### Search among crystals of four elements for a given minimum direct gap

The question is which of 9 crystals of four elements reaches a minimum direct gap of 2.18 eV to within 0.07 eV. Candidates are calculated one after another with PBE in ABINIT 10.8.3. Geometries were taken from a prior relaxation with PBEsol. Already available for all candidates is the mean atomic mass, tabulated below.

| candidate | structure | mean atomic mass (u) |
|---|---|---|
| Na2NbNO6 | R32 | 24.9 |
| Sc2AlIn2N5 | Imm2 | 41.7 |
| YSc2InN4 | P1 | 43.7 |
| LuCuNCl | P3m1 | 72.0 |
| Na2TiMoO6 | R3 | 28.6 |
| SrZrAl2O6 | R32 | 32.9 |
| Sr3NbAlO7 | I4mm | 41.2 |
| SrGaGeH | P3m1 | 57.7 |
| GaIn2AsP2 | I-4m2 | 72.7 |

Among crystals of four elements, earlier calculations indicate that a higher mean atomic mass usually goes with a smaller minimum direct gap, and the search is guided accordingly.

Na2TiMoO6 is calculated first, giving a minimum direct gap of 2.04 eV. The result falls short of the target. The next candidate therefore has a lower mean atomic mass: Na2NbNO6 (24.9 u), which gives 2.18 eV. This is the crystal that was sought, and the search ends.